Target: a density of 6.10 g/cm³ for Al2Ni2CuAg (Amm2), within 0.02 g/cm³. The biaxial strain in the (001) plane is varied in PET-MAD-S 1.6 runs with UPET. Runs are possible only at 0, +1.2, +2.4 and +3.6 %.

At 0 %, the first run gives 6.31 g/cm³. Stretching a crystal usually lowers its density. With the current value too high, the next setting is +1.2 %, which yields 6.21 g/cm³. A straight line through the last two runs reaches the target at about +2.5 %. The nearest available setting, +2.4 %, gives 6.10 g/cm³. With this result inside the tolerance, the search is complete.